# Finding the biaxial strain in the (0001) plane that gives TaCrS4 (P-6m2) a target density of states near the Fermi level

The question is at which biaxial strain in the (0001) plane the density of states near the Fermi level of TaCrS4 (P-6m2) reaches 0.642 states/eV per atom, within 0.010 states/eV per atom. This is answered by calculations with rev-vdW-DF2 in Quantum ESPRESSO. Runs can only be performed at the following settings: 0, +1.5, +3 and +4.5 %.

The first run, at 0 %, gives 0.427 states/eV per atom. The first run was made at an extreme of the available settings, and its result was too low. Only settings on one side therefore remain, so +1.5 % was tried next. This gave 0.481 states/eV per atom.

The change was in the right direction but too small, so the next run was made further on, at +3 %. This gives 0.554 states/eV per atom. From a straight line through the two most recent results, the target should be met near +4.8 %. The run was made at +4.5 %, the nearest possible setting, giving 0.637 states/eV per atom. This meets the target: at +4.5 %, 0.637 states/eV per atom is obtained, after four runs in total.